**Search for the strain along [0001] under uniaxial stress at which CoPdSeO (R3m) reaches a target mean nearest-neighbour distance**

Runs with PBEsol in VASP 6.6.1 determine at which strain along [0001] under uniaxial stress the mean nearest-neighbour distance of CoPdSeO (R3m) comes to 2.046 Å, within 0.001 Å. Runs are possible only at the following settings: -1.5, -0.75, 0, +0.75 and +1.5 %.

A first run at −1.5 % yields 2.041 Å. The value so far is too low. Since stretching a crystal usually moves its atoms apart, the next run uses −0.75 %, which gives 2.046 Å. This meets the target within the tolerance. The search ends after two runs.